# Determination of the biaxial strain in its plane at which Al5InTe3Se3 (single layer) attains a specified minimum direct gap

For Al5InTe3Se3 (single layer), the biaxial strain in its plane is to be found at which the minimum direct gap equals 1.97 eV within 0.03 eV. Runs are made with HSE06@PBE in GPAW. Prior to these calculations, all structures were relaxed using r2SCAN. Calculations are available only at the settings 0, +1, +2 and +4 %.

The first run, at 0 %, gives 2.48 eV. The first run was made at an extreme of the available settings, and the value obtained was too high. Only the settings on one side therefore remain, and +2 % is taken next. It gives 2.27 eV. From a straight line through the two latest points, the target is expected at about +4.9 %. A run at +4 %, the nearest possible setting, gives 1.96 eV. The result agrees with the target, 1.97 eV, to within the tolerance. The search is therefore stopped.